At which strain along [001] under uniaxial stress does FeCo (CsCl type) attain a volume per atom of 11.498 Å³, within 0.005 Å³? The question was addressed by a series of r2SCAN calculations in the unnamed plane-wave code. No settings other than -0.8, 0, +0.8 and +1.6 % are accessible in the calculations.

An initial calculation at +0.8 % resulted in 11.464 Å³.

Because stretching a crystal usually gives it more volume, a result that is too low indicates on which side the next setting lies. +1.6 % was therefore run, giving 11.495 Å³. This is within the tolerance of the target, and the search was ended after two runs.